**Picking one of the crystals that contain caesium by its minimum direct gap**

We have 9 crystals that contain caesium to choose from. We want one with a minimum direct gap of 1.7 eV, give or take 0.1 eV. Each candidate is calculated in turn with LAK in VASP. Before these calculations, the structures had been relaxed with PBEsol.

We do not need to calculate the mean atomic mass. It is known for all candidates:

| candidate | structure | mean atomic mass (u) |
|---|---|---|
| CsInO2 | P6_3/mmc | 69.9 |
| CsRbHfF6 | P3m1 | 56.8 |
| Cs2LaAgCl6 | Fm-3m | 72.5 |
| CsK3Se6 | Cm | 72.4 |
| Cs4NiPdAs4 | C2/m | 99.6 |
| Cs4NiPdBi4 | C2/m | 153.3 |
| Cs2HgF4 | I4/mmm | 77.5 |
| Cs2SeI3Br3 | R3m | 107.2 |
| Cs4TiSnCl12 | P4/mmm | 62.4 |

Earlier results for crystals that contain caesium show that those with a higher mean atomic mass mostly have a smaller minimum direct gap. We use this to guide the choice.

Our first calculation is for Cs4NiPdBi4. It gives 0.5 eV. This is too low, so we go to a crystal with a lower mean atomic mass. That is Cs2SeI3Br3, with 107.2 u. Its result is 1.7 eV. So the search ends here, after two runs. This is the crystal we wanted.